The runs below seek the biaxial strain in the (100) plane at which SiS2 (Ibam) has an in-plane stress of 1.178 GPa, within 0.200 GPa. All of them were carried out with PBE+D3(BJ) in Quantum ESPRESSO. Calculations in this data set can be run only at -2.4, -1.2, +1.2 and +2.4 %, and no intermediate settings are available.

The search begins at −1.2 %, where the result is −0.912 GPa. The result up to here was too low. Given that more stretching needs more tensile stress, the appropriate next setting was +1.2 %, and it gave 0.864 GPa. Moving in the same direction as before, since the previous step fell short, the next run at +2.4 % yields 1.684 GPa. No available setting gives a result within the tolerance of the target. The two neighbouring settings +1.2 % and +2.4 % bracket 1.178 GPa, and the closer of them, +1.2 %, gives 0.864 GPa. A straight line between their results would reach the target at about +1.7 %.